We want to find the pressure at which the mean nearest-neighbour distance of GaIn5Sb6 (C2/m) reaches 2.9786 Å, within 0.0020 Å. To answer this, we run calculations with PBE in VASP 6.6.1. For this question, the available settings are 0, 0.5, 1 and 2 GPa, and we cannot compute any values in between.

The first run, at 0 GPa, gives 2.9890 Å. So far the result is too high. We know that pressure usually brings the atoms closer together. This points to 1 GPa, which yields 2.9704 Å. From a linear estimate based on the last two runs, we expect the target near 0.56 GPa. We run at 0.5 GPa, the closest available setting, and obtain 2.9796 Å. The result falls within the tolerance, so no further run is needed.